**Control of elastic constant C13 in ZnBeS2 (P3m1) by biaxial strain in the (0001) plane**

We determine the biaxial strain in the (0001) plane at which the elastic constant C13 of ZnBeS2 (P3m1) reaches 38 GPa to within 1 GPa, using PBEsol calculations in Quantum ESPRESSO 7.5. No settings other than -3, -1.5, 0, +1.5 and +3 % were included in the calculations.

A first run is performed at -3 % and gives 55 GPa. The starting setting lay at the end of the available range and produced a value that was too high. Only settings on one side are thus admissible, and 0 %, tested next, gives 46 GPa. A linear estimate based on the last two runs places the target near +2.7 %. The closest setting available is +3 %, which yields 38 GPa. The result agrees with 38 GPa to within the tolerance, so the search ends here, after three runs in total.